Finding the number of layers that gives WSeS (P-3m1) a chosen band gap

This search looks for the number of layers that gives WSeS (P-3m1) a band gap of 0.83 eV, to within 0.02 eV. Each run is a PBE calculation in FLEUR. Before the calculations, all structures were relaxed with PBE+D3(BJ). The possible settings are 1, 2, 3 and 4 layers. Values between them were not calculated.

The first run is made at 2 layers. The result is 1.07 eV. The value is too high. With only one run, the direction is unclear. A run at 1 layer gives 1.79 eV. The step went the wrong way. At 3 layers, on the other side, the value is 0.89 eV. The step went in the right direction but fell short. At 4 layers, further along, the value is 0.84 eV. This is within the tolerance, and the search ended.

A full list of the runs follows. The table keeps the order in which they were made.

| layers | band gap (eV) |
|---|---|
| 2 | 1.07 |
| 1 | 1.79 |
| 3 | 0.89 |
| 4 | 0.84 |